Among 12 crystals that contain gold, we look for a c-axis product of resistivity and mean free path of 13.178 ×10⁻¹⁶ Ω m². Anything within 0.300 ×10⁻¹⁶ Ω m² will do. The c-axis product of resistivity and mean free path comes from PBE calculations in VASP, done for one candidate after another. The table below lists the volume per atom for each candidate. These values come from earlier calculations.

| candidate | structure | volume per atom (Å³) |
|---|---|---|
| CuAuSnSb | P3m1 | 21.83 |
| LiAu | NiAs type | 18.99 |
| InAu2Sb | P-6m2 | 23.67 |
| InAuPd3Sn | P3m1 | 17.62 |
| VAu4 | I4/m | 17.17 |
| CuAuSn | I4/mmm | 18.78 |
| InNiAuSn | P3m1 | 20.25 |
| BaAu2 | P6/mmm | 29.09 |
| In2Ni3Au | P-3m1 | 15.12 |
| CdAu | NiAs type | 23.12 |
| AuSn | NiAs type | 23.87 |
| AuMo2 | P-3m1 | 16.53 |

Among crystals that contain gold, a larger volume per atom mostly goes with a larger c-axis product of resistivity and mean free path. This guides our choice.

First up: InAu2Sb. We get a c-axis product of resistivity and mean free path of 15.302 ×10⁻¹⁶ Ω m².

Since the value exceeds the target, the next candidate should have a smaller volume per atom. This is CdAu, at 23.12 Å³, which yields 13.344 ×10⁻¹⁶ Ω m².

This crystal is the one we were looking for.